### Search over strain along [100] under uniaxial stress for a chosen minimum direct gap in SiGeSn2O8 (Pmmm)

Runs with HSE06@PBE in GPAW 26.7.0 are used to find the strain along [100] under uniaxial stress at which SiGeSn2O8 (Pmmm) has a minimum direct gap of 2.721 eV, to within 0.010 eV. Before these calculations, the crystal structures were relaxed with PBE. Calculations are available only at the following settings: -1.6, -0.8, 0, +0.8 and +1.6 %.

The search begins at +1.6 %, which gives 2.584 eV. The first run was made at a setting at one end of the range, and its value was too low, so only settings on one side remain. The next run therefore uses +0.8 %, which gives 2.651 eV.

The last two runs, joined by a straight line, point to about -0.04 %. The nearest setting that can be used is 0 %, giving 2.719 eV. The result agrees with the target of 2.721 eV within the tolerance, so the search stops here.